At which biaxial strain in the (001) plane does KMgF3 (cubic perovskite) reach a band gap of 6.969 eV, within 0.020 eV? PBE calculations in VASP answer this. The crystal structures were relaxed beforehand with PBEsol. Only the settings 0, +1, +2 and +3 % are available for runs.

The first run, at 0 %, gives 7.308 eV. With the extreme setting the value is too high, which leaves settings on one side only. +1 % comes next and gives 7.194 eV. A straight line through the last two runs reaches the target near +3.0 %. The nearest available setting, +3 %, gives 6.974 eV. This lies within the tolerance. Done after three runs.